## Screening of crystals that contain aluminium for a target Debye temperature

The target is a Debye temperature of 667.65 K, with a tolerance of 20.00 K, and the candidates are 13 crystals that contain aluminium. Their Debye temperature is calculated individually with MACE-MPA-0 in MACE.

Earlier calculations provide the mean nearest-neighbour distance for all candidates. These values are collected below.

```
candidate,structure,mean nearest-neighbour distance (Å)
AlGa3SbP3,P3m1,2.423
ScAlIn4N6,Cm,2.077
AlInSbN,R3m,2.170
AlGaInAs3,P3m1,2.515
Y3Sc2AlN6,C2/m,2.249
Ti2Al5Ru,P4/mmm,2.699
Al2Co6C,P4/mmm,2.140
Al8CoNiIr2,C222,2.501
Al6WO12,R-3,1.894
AlGa3O6,R3,1.922
AlInAg2Se4,Aem2,2.491
AlAu2BiO4,P-3m1,2.094
Al8InPb3,P-3m1,2.885
```

Within crystals that contain aluminium, those with a larger mean nearest-neighbour distance have in earlier results mostly shown a lower Debye temperature. The next candidate is chosen with this in mind. AlInAg2Se4 is calculated first and gives 169.12 K. This is too low, so a crystal with a smaller mean nearest-neighbour distance is taken next: Al6WO12, with a mean nearest-neighbour distance of 1.894 Å. It gives 721.33 K. A straight line through the two latest results reaches the target at a mean nearest-neighbour distance near 1.952 Å. With 1.922 Å, AlGa3O6 is the nearest remaining candidate and gives 654.05 K. The crystal sought has thereby been found, after three runs in total.